Finding the biaxial strain in the (0001) plane that gives AlGaBAs3 (P3m1) a target volume per atom

We ask at which biaxial strain in the (0001) plane the volume per atom of AlGaBAs3 (P3m1) reaches 20.72 Å³, within 0.04 Å³, and answer with PBE calculations in GPAW 26.7.0. Runs are available at -0.8, 0, +0.8 and +1.6 % and at no other setting.

The search begins at 0 %, which gives 20.48 Å³. With the value too low, the study turns to the side that the physics favours, because stretching a crystal usually gives it more volume. It runs +0.8 % and obtains 20.74 Å³. This is within the tolerance, so the search ends. Between the runs, the value would reach exactly 20.72 Å³ at about +0.738 %.